At which share of Zn replaced by Mg does the lattice parameter c of ZnSiN2 (R-3m) reach 14.86 Å, within 0.02 Å? This section answers the question with SevenNet-l3i5 calculations in SevenNet. The runs can only be made at the following settings: 0, 25, 50, 75 and 100 %.

As a starting point, we take 75 %. The result is 14.82 Å. This is too low, and a single run does not show which way to go. So a second run is made at 50 %. It gives 14.91 Å. The search ends without a match. Between 50 % and 75 % the result passes 14.86 Å, yet both values stay outside the tolerance. The best available choice is 75 %, which gives 14.82 Å. A linear estimate places the target at about 64 %.